# Locating the shear strain between [001] and [100] that yields a desired mean nearest-neighbour distance for Ta4BC (I422)

This section locates the shear strain between [001] and [100] at which the calculated mean nearest-neighbour distance of Ta4BC (I422) equals 2.419 Å, within 0.003 Å. All runs use r2SCAN in the unnamed code. No setting other than 0, +2.25, +4.5 and +6.75 % can be sampled.

The first run, at 0 %, gives 2.441 Å. The first run used a setting at one end of the available range and gave a value above the target, so only settings on one side remain. The next run, at +4.5 %, gives 2.401 Å. Linear estimation from the two latest runs gives about +2.5 %. The nearest available setting is +2.25 %, which returns 2.421 Å. No further adjustment is required, as this result meets the tolerance.